Which biaxial strain in the (001) plane brings the band gap of CsPbCl3 (cubic perovskite) to 2.025 eV, within 0.020 eV? Calculations with SCAN, done in VASP, settle this. Runs are possible only at -3, -2, -1 and 0 %.

The search starts at 0 %. The result is 2.315 eV. The first run used a setting at one end of the range. Its value was too high. Only settings on one side remain. The next run uses -1 %. It gives 2.169 eV. Drawing a straight line through the last two results points to about -2.0 %. The next run is at -2 %, the nearest possible. It gives 2.016 eV. This matches 2.025 eV within the tolerance. The search stops after three runs.